### Finding the biaxial strain in the (001) plane that gives W7Mo (C2/m) a chosen mean nearest-neighbour distance

Problem: find the biaxial strain in the (001) plane for which the calculated mean nearest-neighbour distance of W7Mo (C2/m) lies within 0.001 Å of 2.713 Å. Method: PET-OMAD-S, in UPET 0.3.1. Only the following settings are available for runs: 0, +0.5, +1 and +1.5 %.

We begin at 0 % and obtain 2.728 Å. The result at the extreme setting exceeds the target, which leaves settings on a single side. Of these, +1 % is the next to run, and it returns 2.713 Å. This result is close enough to the target of 2.713 Å, and we stop here after two runs.